# Screening crystals that contain hafnium for band gap

Which of 11 crystals that contain hafnium has a band gap of 2.6 eV, within 0.2 eV? The band gap is calculated with WC in Quantum ESPRESSO, one candidate at a time. Structures used here come from an earlier relaxation with LDA. The mean atomic mass is already known for each candidate:

\begin{tabular}{lr}
\hline
candidate & mean atomic mass (u) \\
\hline
ZrHfO4 (Pmmn) & 55.6 \\
ZrHf3Pb4S12 (Pm) & 92.0 \\
HfWO5 (Pmn2\_1) & 63.2 \\
ZrHfSiGe (Pmm2) & 92.6 \\
HfPbS3 (Pnma) & 96.4 \\
HfNb2VN4 (P2/m) & 58.9 \\
Hf2TiSiO8 (I-4m2) & 46.7 \\
Sr2ZrHfS2O4 (I4/m) & 57.3 \\
Sr2HfTiO6 (Amm2) & 49.8 \\
Zr3HfPb4S12 (Pm) & 83.3 \\
ZrHfPb2S6 (Pmc2\_1) & 87.6 \\
\hline
\end{tabular}

For crystals that contain hafnium, earlier results link the mean atomic mass to the band gap: where the mean atomic mass is higher, the band gap is mostly smaller. The choice of candidates follows this.

First, HfNb2VN4 is calculated: 0.0 eV.

With the value too low, the next candidate is Hf2TiSiO8, with a lower mean atomic mass (46.7 u). It yields 3.9 eV.

By a straight line through the two latest results, the target lies near a mean atomic mass of 50.8 u. The nearest remaining candidate is Sr2HfTiO6, with 49.8 u, which gives 2.6 eV.

The search ends with this crystal, which meets the target of 2.6 eV after three runs.